Using PET-OMAD-S in UPET, we calculate the minimum optical phonon frequency of AlGaO3 (R32) at several settings of the pressure, looking for the one that gives 197.35 cm⁻¹ within 0.70 cm⁻¹. Runs are available at 0, 2.5, 5 and 7.5 GPa and at no other settings.

The first run, at 0 GPa, gives 187.69 cm⁻¹. The value from the first run, made at the end of the range, is too low. The remaining settings all lie on one side, so 2.5 GPa comes next. It yields 192.53 cm⁻¹. From a linear estimate through the last two runs we get about 5.0 GPa, so we run at the nearest available setting, 5 GPa. It gives 196.93 cm⁻¹. This is within the tolerance of the target, so the search ends here after three runs.